### Finding the share of N replaced by C that gives Ti3Sn3N8 (P-6) the lattice parameter c we want

Our goal here is a lattice parameter c of 3.3716 Å for Ti3Sn3N8 (P-6), within 0.0008 Å. We vary the share of N replaced by C and calculate each setting with PBE in the unnamed code. The runs are limited to 0, 4.17, 6.25 and 12.5 %, and nothing in between.

Our first try is at 12.5 %, and it comes out at 3.3422 Å. Starting at an end of the range, we get a value that is too low. That leaves one direction to search in. 6.25 % comes next and gives 3.3694 Å. We're heading the right way and need to go further, so we run 0 % and get 3.3757 Å. A straight line through the last two runs hits the target at about 4.1 %. The nearest setting we can use is 4.17 %, and it gives 3.3714 Å. We hit the target at 4.17 %, with 3.3714 Å, after four runs.